Picking a crystal by its density of states at the Fermi level from crystals that contain selenium

One of 8 crystals that contain selenium is wanted whose density of states at the Fermi level is 0.391 states/eV per atom within 0.007 states/eV per atom. The density of states at the Fermi level comes from rVV10 runs in the unnamed code, one crystal per run. The candidates and their mean nearest-neighbour distances, as obtained in earlier calculations:

| candidate | mean nearest-neighbour distance (Å) |
|---|---|
| TiGeSe4 (P2/m) | 2.59 |
| Cd4Se3S (P4/mmm) | 2.81 |
| GeSe2 (CdI2 type) | 2.64 |
| TiSnSe4 (P2/m) | 2.64 |
| ReMoSe4 (P-6m2) | 2.56 |
| ReSnSeS3 (P3m1) | 2.55 |
| WSnSeS3 (P3m1) | 2.56 |
| V3Se2S4 (P-3m1) | 2.41 |

Guide for the choice: in earlier results for crystals that contain selenium, the density of states at the Fermi level was mostly lower where the mean nearest-neighbour distance was larger. The calculation for GeSe2, the first candidate, yields 0.381 states/eV per atom. Since that is too low, TiGeSe4, with a smaller mean nearest-neighbour distance of 2.59 Å, is next. Result: 0.348 states/eV per atom. With TiGeSe4 the result moved the wrong way, which shows that the mean nearest-neighbour distance does not account for everything. Since that is too low, ReSnSeS3, with a smaller mean nearest-neighbour distance of 2.55 Å, is next. Result: 0.396 states/eV per atom. That is the crystal sought. Search complete after three runs.